To find which of 14 crystals that contain cobalt reaches a density of states near the Fermi level of 0.99 states/eV per atom, to within 0.04 states/eV per atom, the candidates go through vdW-DF-cx calculations in SIESTA one at a time. The atomic positions and cell shapes were taken from PBE relaxations done beforehand.

The mean atomic mass of every candidate is already known and listed below.

```
candidate  structure  mean atomic mass (u)
SrCo2As2      I4/mmm                  71.1
CoNiCuSn      P2_1/m                  75.0
CoRu2      CdI2 type                  87.0
CoNiPt          P2/m                 104.2
TiAlCoAg        P4mm                  60.4
CoCu         WC type                  61.2
AlCoCu2         Cmmm                  53.3
Al4Co2WMo       Pmm2                  63.2
CoNi3Pd2        Amm2                  74.6
Co2PtSi6        Immm                  53.5
Co2NiSi6        Immm                  38.3
Co2Cu2Ag         R3m                  70.6
Co3Cu2          Immm                  60.8
Co2NiRu3       P-3m1                  80.0
```

Within crystals that contain cobalt, earlier results link a higher mean atomic mass to a higher density of states near the Fermi level in most cases. That link steers the choice.

For Al4Co2WMo, the first candidate, the result is 0.83 states/eV per atom.

Since the result is too low, the search turns to Co2Cu2Ag, whose mean atomic mass is higher at 70.6 u. Its result is 1.00 states/eV per atom.

That matches the target of 0.99 states/eV per atom within the tolerance, so the search ends with this crystal.